So, for CuCl (wurtzite): which share of Cl replaced by Br brings its volume per atom to 22.2 Å³, to within 0.2 Å³? We'll work it out with GFN1-xTB, using tblite 0.8.0. The runs are limited to 0, 16.7, 50, 83.3 and 100 %, with nothing in between.

Starting at 50 %, we get 22.6 Å³. The value is above the target, but one run doesn't tell us which way to move. At 0 % we get 20.9 Å³.

The target lies between the results at 0 % and 50 %, so we try 16.7 %, which sits between them. It gives 21.4 Å³. We end up between 16.7 % and 50 %, two adjacent settings whose results straddle 22.2 Å³. Neither is close enough. If we pick the nearer, that's 50 % at 22.6 Å³, and a straight line between the two results crosses the target at around 39 %.